The task is to find the biaxial strain in the (110) plane at which the volume per atom of Ge3Pb (P-4m2) reaches 27.016 Å³, within 0.030 Å³. We answer this with r2SCAN calculations in GPAW. Runs are limited to -1, -0.5, 0, +0.5 and +1 %, and no other setting can be chosen.

At -0.5 %, the first calculation gives 26.867 Å³. So far the result is too low, and stretching a crystal usually gives it more volume. The search therefore moves to +0.5 %, on the side that corrects this, and obtains 27.169 Å³. The linear estimate from the last two runs is about -0.01 %, so the next run is at 0 %, the nearest available setting. It gives 27.012 Å³. The run at 0 % gives 27.012 Å³ and so meets the target of 27.016 Å³. In total we needed three runs.